Let's find which biaxial strain in the (001) plane brings the density of Ru3PbO8 (Cmmm) to 7.595 g/cm³, within 0.009 g/cm³. The calculations use PBE in VASP. We can only run the calculation at a fixed set of settings, namely -1.5, -1, -0.5 and 0 %.

At -1 %, the first calculation comes out at 7.612 g/cm³.

The current value is too high. It is known that stretching a crystal usually lowers its density. Following that, the next setting is -0.5 %, with a result of 7.569 g/cm³. Here we run out of settings. The target, 7.595 g/cm³, falls between the results for -1 % and -0.5 %, which sit next to each other in the list, yet both miss the tolerance. The nearest is -1 % with 7.612 g/cm³, and a linear estimate between them puts the target at roughly -0.80 %.